In this example, the strain along [001] under uniaxial stress is sought at which the maximum atomic spin moment of MnCoB2 (Pmn2_1) reaches 1.635 μB, within 0.004 μB. The question is answered by calculations with PBE in Quantum ESPRESSO. Calculations can be run only at the following settings: -2.4, -1.2, 0, +1.2 and +2.4 %.

To begin with, a calculation is made at +2.4 %. It gives 1.720 μB. A value that is too high was found at the first setting, which lies at the edge of the available range. All remaining candidates are on one side of it. +1.2 % is therefore chosen, and the result is 1.699 μB.

A linear estimate from the last two runs puts the target at about -2.5 %. Since the nearest setting that can be used is -2.4 %, the next run is made there. It gives 1.633 μB. The result is close enough to the target, 1.635 μB, and no further runs are needed. In total, three runs were made.